The biaxial strain in the (100) plane at which TiSiO4 (C2) has a band gap of 3.445 eV (tolerance 0.006 eV) is determined from a series of PBE calculations with CP2K 2026.2. Calculations are available only at 0, +0.5, +1 and +1.5 %.

The search begins at +1 % with a result of 3.429 eV. The value falls short of the target. One run does not show which way to go, so the next is at +1.5 %, giving 3.373 eV.

Since the result moved away from the target, the search turns to the other side, +0.5 %, giving 3.444 eV. This meets the target within the tolerance. No further runs were made.